Calculations with PBEsol in Quantum ESPRESSO, done one candidate at a time, are used to find which of 11 crystals that contain gallium has a band gap of 0.72 eV within 0.06 eV. Known values of the mean nearest-neighbour distance from earlier calculations are collected for all candidates here.

| candidate | structure | mean nearest-neighbour distance (Å) |
|---|---|---|
| GaIn4Sb2P3 | Imm2 | 2.59 |
| Al2Ga3InSb6 | P3m1 | 2.66 |
| Ga3AlAs4 | P-43m | 2.45 |
| YScGa2N4 | Pm | 2.00 |
| Al3Ga2P4N | Imm2 | 2.20 |
| Ga3PN2 | P6_3mc | 2.01 |
| AlGa3P4 | P3m1 | 2.35 |
| GaBSO2 | Ima2 | 1.67 |
| AlGaBP3 | Imm2 | 2.19 |
| GaIn3SbN3 | Pm | 2.15 |
| ScGaN2 | Pmmn | 2.13 |

Earlier results for crystals that contain gallium show that those with a larger mean nearest-neighbour distance mostly have a smaller band gap. This guides the choice among the candidates.

1. For Al2Ga3InSb6, the first candidate, the calculation gives 0.00 eV.
2. The value is below the target. A candidate with a smaller mean nearest-neighbour distance, AlGa3P4 at 2.35 Å, gives 1.33 eV.
3. From a linear estimate the target lies near a mean nearest-neighbour distance of 2.49 Å. Among the candidates left, Ga3AlAs4 at 2.45 Å is closest. It returns 0.73 eV.

With this result, the crystal sought has been found, and the search stops after three runs.